Which of the 8 crystals that contain antimony has a Fermi velocity of 9.69 ×10⁵ m/s, to within 0.20 ×10⁵ m/s? The Fermi velocity is calculated for one candidate at a time with LDA in VASP 6.6.1. The crystal structures were relaxed beforehand with PBEsol.

For all candidates, the mean atomic mass is available in advance:

| candidate | mean atomic mass (u) |
|---|---|
| Cr2SbTe (P-6m2) | 88.34 |
| TiCrSb2 (P-3m1) | 85.85 |
| AlBSbAs (P3m1) | 58.62 |
| Ni2SbAs (P-6m2) | 78.52 |
| GaSb (I-4m2) | 95.74 |
| GaInSb2 (Cm) | 107.02 |
| CoNiSbAs (P3m1) | 78.58 |
| AlBiSbAs (R3m) | 108.16 |

Earlier results for crystals that contain antimony show that those with a higher mean atomic mass mostly have a higher Fermi velocity, and this guides the choice of the next candidate.

We begin with TiCrSb2, which gives 2.22 ×10⁵ m/s.

The result lies below the target. We therefore move to a higher mean atomic mass and try GaInSb2 (107.02 u), which gives 9.02 ×10⁵ m/s.

As the value falls short of the target, a crystal with a higher mean atomic mass is chosen next. This is AlBiSbAs, at 108.16 u, and the result is 9.64 ×10⁵ m/s.

With 9.64 ×10⁵ m/s, AlBiSbAs is within tolerance of the target. In total, three runs were needed.